How to pick, from crystals of space group Pm that contain selenium, a crystal with a given density

This search asks which of 13 crystals of space group Pm that contain selenium reaches a density of 9.722 g/cm³, with a tolerance of 0.200 g/cm³. The calculations use PBE+D3(BJ) in the unnamed plane-wave code and treat the candidates one by one.

The following table lists the candidates together with their mean atomic mass, which is already known.

| candidate | mean atomic mass (u) |
|---|---|
| W4Te3Se5 | 126.08 |
| TiPt3Se7S | 101.50 |
| Hf2TiWSe3S5 | 82.16 |
| VMo3Se2S6 | 57.42 |
| NbSnSe2S2 | 72.28 |
| Hf2ReWSe3S5 | 93.69 |
| BiSb3Te3Se3 | 119.40 |
| As4Se2S2BrCl3 | 59.00 |
| NbMo3Se2S6 | 60.92 |
| Hf2WMoSe3S5 | 86.17 |
| In8Se5S3 | 88.10 |
| TaMo3Se2S6 | 68.26 |
| As2SeSBrCl | 62.70 |

A helpful pattern comes from earlier results for crystals of space group Pm that contain selenium: when the mean atomic mass is higher, the density is mostly higher too. We use this to decide where to look. Our first choice is As2SeSBrCl. Its density turns out to be 4.396 g/cm³. That falls short of the target, so we move to a higher mean atomic mass and calculate W4Te3Se5 (126.08 u). The result is 9.681 g/cm³. Since this result falls within the tolerance, we have found the crystal that matches 9.722 g/cm³, after two runs.